Objective: identify which of 11 crystals of space group Fm-3m has a formation energy of −2.4904 eV/atom, within 0.1000 eV/atom. The formation energy is calculated with WC in GPAW 26.7.0, one candidate at a time. For each candidate, mean nearest-neighbour distance is already available from earlier calculations:

\begin{tabular}{lr}
\hline
candidate & mean nearest-neighbour distance (Å) \\
\hline
SnF3 & 2.03 \\
LaAu3 & 3.04 \\
Ba2ZnWO6 & 2.13 \\
Ba2ZrSnO6 & 2.24 \\
Au7Sn & 2.94 \\
Pt7Sn & 2.81 \\
Ca2CoWO6 & 2.08 \\
LaMg3 & 3.22 \\
GaCu7 & 2.56 \\
Na3In & 3.35 \\
BaGe2PbO6 & 2.10 \\
\hline
\end{tabular}

For crystals of space group Fm-3m, earlier results show that those with a larger mean nearest-neighbour distance mostly have a higher formation energy. The next candidate is chosen on this basis.

GaCu7 is calculated first. Its formation energy is −0.0589 eV/atom.

The last value is too high. Moving to a smaller mean nearest-neighbour distance, the next candidate is SnF3, with 2.03 Å. It gives −2.4037 eV/atom.

This crystal satisfies the requirement, so no further candidates are checked. Total: two runs.